**The share of Hg replaced by Be that gives HgTe (zinc blende) a chosen transverse speed of sound**

The transverse speed of sound of HgTe (zinc blende) should come to 1.1 km/s, within 0.1 km/s. The share of Hg replaced by Be that achieves this is sought with PET-OMAD-S in UPET. Runs are possible only at 0, 25, 75 and 100 %.

At 25 %, the first result is 1.4 km/s. Above target. A second run at 0 % is needed to see the direction, and it gives 1.1 km/s. This lies within the tolerance. Done in two runs.